## Matching the volume per atom of La5SbN4 (C2/m) to a target by changing the biaxial strain in the (010) plane

At which biaxial strain in the (010) plane does the volume per atom of La5SbN4 (C2/m) reach 21.621 Å³, within 0.030 Å³? We answer this with PBEsol calculations in VASP. The available settings are -1.5, -1, -0.5 and 0 %. No other settings can be run.

First run: 0 %, giving 21.946 Å³.

The value so far is too high. Since stretching a crystal usually gives it more volume, the next setting is −1 %. It gives 21.681 Å³.

The step helped but was not enough. A run further on, at −1.5 %, gives 21.550 Å³.

The search ends without a match. The target of 21.621 Å³ sits between the results for −1.5 % and −1 %. These settings are adjacent, and neither result is close enough. The best is −1 %, giving 21.681 Å³. Interpolating linearly gives an estimate of about −1.23 %.

The following table gives every run in sequence.

| strain (%) | volume per atom (Å³) |
|---|---|
| 0 | 21.946 |
| −1 | 21.681 |
| −1.5 | 21.550 |